Out of 10 films that contain aluminium, which one has an ionisation energy of 4.9 eV, to within 0.1 eV? I calculated the candidates one by one with MS2 in VASP. Before these calculations, the structures had been relaxed with a different method, PBEsol. For each candidate we already have the band gap from earlier calculations:

\begin{tabular}{lrrr}
\hline
candidate & crystal structure & film & band gap (eV) \\
\hline
Al2In3As4N(010) & R3m & 8.1 Å & 0.92 \\
Sc3AlInN5(110) & I4mm & 4.5 Å & 0.89 \\
MgAlGaO4(11-20) & R3m & 6.3 Å & 2.88 \\
AlIn4AsP4(11-20) & R3m & 6.2 Å & 0.72 \\
AlGaInP3(11-20) & P3m1 & 7.9 Å & 1.58 \\
InAlSb2(11-20) & R3m & 11.2 Å & 0.68 \\
AlBN2(11-20) & P3m1 & 8.6 Å & 2.92 \\
Al5As4P(100) & I-4m2 & 8.0 Å & 1.44 \\
Al6SbAs3P2(010) & Cm & 18.1 Å & 0.96 \\
Al3In2As5(100) & Imm2 & 4.1 Å & 1.99 \\
\hline
\end{tabular}

Earlier results for films that contain aluminium suggest that a larger band gap usually goes with a higher ionisation energy, and we use that to guide the choice.

Starting with AlBN2(11-20), the calculated ionisation energy is 5.2 eV. That is too high, so the next candidate should have a smaller band gap: Al3In2As5(100), with 1.99 eV. It gives 5.6 eV. With Al3In2As5(100) the value went the wrong way, contrary to the expected trend. The band gap clearly does not determine everything. Since the result is too high, I moved to a crystal with a smaller band gap, namely Al6SbAs3P2(010) (0.96 eV), which gives 5.4 eV. Since the result is too high, I moved to a crystal with a smaller band gap, namely InAlSb2(11-20) (0.68 eV), which gives 4.9 eV. That is within tolerance, so this crystal is the answer to the search.